# Search over share of Te replaced by S for a target lattice parameter a in SiSbTe3 (R-3)

This search looks for the share of Te replaced by S at which SiSbTe3 (R-3) has a lattice parameter a of 6.5810 Å, within 0.0400 Å. Each run uses rev-vdW-DF2 in VASP 6.6.1. Runs are available only at 0, 33.3, 50, 83.3 and 100 %.

The search starts at 33.3 %. The result is 6.9332 Å. This is too high. One run does not show which way to go, so a second run is made at 50 %. It gives 6.8010 Å. A straight line through the last two results meets the target near 78 %. The run at 83.3 % gives 6.5904 Å. The search finished after three runs. The last result is within the tolerance.